Matching a target minimum direct gap of NbPb2BiO6 (Pmm2) through adjustment of the pressure

This section seeks the pressure for which NbPb2BiO6 (Pmm2) attains a minimum direct gap of 1.241 eV, allowing a deviation of 0.030 eV. The minimum direct gap is calculated with PBEsol using CP2K 2026.2. The calculations were performed on crystal structures that had first been relaxed with r2SCAN+rVV10. Runs were possible at 0, 2, 4 and 6 GPa only, and the discussion below is confined to these settings.

A first run is made at 0 GPa, yielding 1.433 eV. With the initial run placed at the end of the range and its result lying above the target, every remaining candidate setting lies on a single side. Of these, 4 GPa is taken next, and it gives 1.020 eV.

A linear estimate based on the last two runs places the target near 1.9 GPa. The closest setting that can be used is 2 GPa, and there the result is 1.224 eV. At 2 GPa, the calculation gives 1.224 eV, which satisfies the target of 1.241 eV. In total, three runs were required.

In summary, the complete sequence of runs is set out in the following table.

```json
[
  {"pressure (GPa)": 0, "minimum direct gap (eV)": 1.433},
  {"pressure (GPa)": 4, "minimum direct gap (eV)": 1.020},
  {"pressure (GPa)": 2, "minimum direct gap (eV)": 1.224}
]
```